# Searching films with (11-20) faces for a target ionisation energy

This entry looks for an ionisation energy of 5.732 eV, to within 0.080 eV, among 14 films with (11-20) faces, calculating one candidate at a time with HSE06@PBE in GPAW 26.7.0. Structures were relaxed beforehand with PBEsol. Previous calculations give these band gaps for the candidates.

\begin{tabular}{lrrr}
\hline
candidate & crystal structure & film & band gap (eV) \\
\hline
Al2GaAs2P(11-20) & P3m1 & 5.9 Å & 0.956 \\
LiInAsCl(11-20) & R3m & 8.4 Å & 2.327 \\
MgCdSe2(11-20) & P3m1 & 8.5 Å & 2.887 \\
AlBN2(11-20) & P3m1 & 12.8 Å & 3.056 \\
K4PdPt(11-20) & R-3m & 10.7 Å & 1.208 \\
CaPbTeSe(11-20) & – & 9 Å, Se at the surface & 2.064 \\
KBiS2(11-20) & R-3m & 6.1 Å & 1.356 \\
Y3Al3S2O7(11-20) & – & 8 Å, S at the surface & 4.437 \\
Pb2SeS(11-20) & P3m1 & 7.6 Å & 2.114 \\
In2AsP(11-20) & P3m1 & 8.4 Å & 1.885 \\
CdSe(11-20) & wurtzite & 6.4 Å & 2.567 \\
Al2SbP(11-20) & P3m1 & 8.2 Å & 1.826 \\
AlInSe3(11-20) & R3c & 10.0 Å & 1.636 \\
Al2GaN3(11-20) & P3m1 & 6.2 Å & 3.423 \\
\hline
\end{tabular}

Earlier results for films with (11-20) faces show that those with a larger band gap mostly have a higher ionisation energy. This guides the choice among the candidates.

K4PdPt(11-20) is calculated first and gives 3.188 eV. Below target, so the next pick is Al2GaN3(11-20), whose band gap, 3.423 eV, is larger. Result: 6.644 eV. The two most recent results, joined by a straight line, point to a band gap of roughly 2.838 eV. MgCdSe2(11-20), with 2.887 eV, is the nearest remaining candidate, and its calculation gave 6.597 eV. The result lies above the target, so the search moves to a smaller band gap. Pb2SeS(11-20), at 2.114 eV, gives 5.013 eV. A linear estimate from the last two results places the target near a band gap of 2.465 eV. The closest remaining candidate is CdSe(11-20) (2.567 eV), which gives 6.391 eV. The linear estimate from the last two results is a band gap of about 2.350 eV. Of the crystals left, LiInAsCl(11-20), at 2.327 eV, is nearest, and it gives 5.675 eV. Found it. This crystal meets the tolerance after six runs.